Identification of a crystal with the required effective electron mass among crystals that contain germanium

Which of 13 crystals that contain germanium has an effective electron mass of 0.32 mₑ, within 0.01 mₑ? Candidates are calculated one after another with r2SCAN in VASP. Earlier calculations give the following values of band gap for the candidates.

| candidate | structure | band gap (eV) |
|---|---|---|
| GeSeS | I2_12_12_1 | 2.23 |
| Zn2Si2GeO8 | C2/m | 2.79 |
| Ge2PbTe3 | Immm | 0.56 |
| Cd3SiGe2N6 | C2/m | 0.99 |
| ZrGeO4 | Pmmn | 1.71 |
| ZrGeO4 | Cmmm | 1.93 |
| GeSn3O8 | Immm | 1.72 |
| HfGe5N8 | I-4 | 1.88 |
| HfSiGeSnO8 | Cmm2 | 2.88 |
| Si2GeN4 | R3m | 3.15 |
| Zn4SiGe3N8 | P1 | 2.43 |
| Al2Ge2O7 | C2/c | 4.36 |
| SiGe5N8 | I-4 | 2.77 |

Earlier results for crystals that contain germanium show that those with a larger band gap mostly have a larger effective electron mass. This is used to guide the choice of candidates. The first candidate is Ge2PbTe3, with an effective electron mass of 0.08 mₑ. Too low. A larger band gap is chosen next, that of GeSeS (2.23 eV), which yields 0.69 mₑ. From a straight line through the two latest results, a band gap of about 1.22 eV is expected. Of the remaining crystals, Cd3SiGe2N6 (0.99 eV) is nearest, giving 0.15 mₑ. A linear estimate from the last two results places the target near a band gap of 1.38 eV. The closest remaining candidate, ZrGeO4 (Pmmn) at 1.71 eV, yields 0.32 mₑ. This matches 0.32 mₑ within the tolerance, so the search is concluded with this crystal.